### Which of the crystals of space group P3m1 has the wanted minimum direct gap

Goal: among 11 crystals of space group P3m1, one with a minimum direct gap of 4.33 eV, within 0.09 eV. The minimum direct gap is calculated per candidate with HSE06 in VASP 6.6.1. These calculations start from structures relaxed with PBEsol. Below, the candidates are listed with their known mean atomic mass.

| candidate | mean atomic mass (u) |
|---|---|
| B2PN | 17 |
| Al4SbAs2P | 51 |
| GaBPN | 31 |
| AlIn2P3 | 58 |
| Si4Ge7Sn | 62 |
| Al3P2N | 26 |
| AlIn2Sb3 | 104 |
| SiC7 | 14 |
| YSc2In3N6 | 51 |
| Ge2SnTe3 | 108 |
| AlGa2P3 | 43 |

For crystals of space group P3m1, earlier results link a higher mean atomic mass to a smaller minimum direct gap in most cases. The choice of candidates follows this rule.

For AlGa2P3, the first candidate, the calculation gives 2.93 eV. Since the value is below the target, the next choice is SiC7, whose mean atomic mass is lower at 14 u. The result is 4.31 eV. The search ends with this crystal, which meets the target after two runs.